**Matching a required elastic constant C33 within a set of crystals of space group P3m1 that contain nitrogen**

The aim is to find, among 12 crystals of space group P3m1 that contain nitrogen, one with an elastic constant C33 of 407.7 GPa to within 20.0 GPa. I compute the elastic constant C33 for one candidate at a time using r2SCAN in the unnamed plane-wave code. I start from the formation energy values of the candidates, known from earlier calculations and collected in the following table.

| candidate | formation energy (eV/atom) |
|---|---|
| ZrHf2CN2 | -1.69 |
| MgZrN2 | -1.52 |
| YScGaN3 | -1.36 |
| Hf2NbCN2 | -1.49 |
| TiVCN | -1.08 |
| Al3PN2 | -0.99 |
| TiNb2MoN4 | -1.13 |
| YAlInN3 | -0.92 |
| ZrZnN2 | -1.12 |
| Ga2PN | -0.29 |
| Al2PN | -0.81 |
| AlIn3P3N | -0.27 |

Since earlier results for crystals of space group P3m1 that contain nitrogen mostly pair a higher formation energy with a lower elastic constant C33, I use the formation energy to pick which candidate to try.

For the first candidate, AlIn3P3N, the calculation gives 165.2 GPa. The value lies below the target, so I select YAlInN3, with a lower formation energy of -0.92 eV/atom. I find 406.2 GPa. This crystal is the one sought, as its value is close enough to 407.7 GPa to meet the tolerance.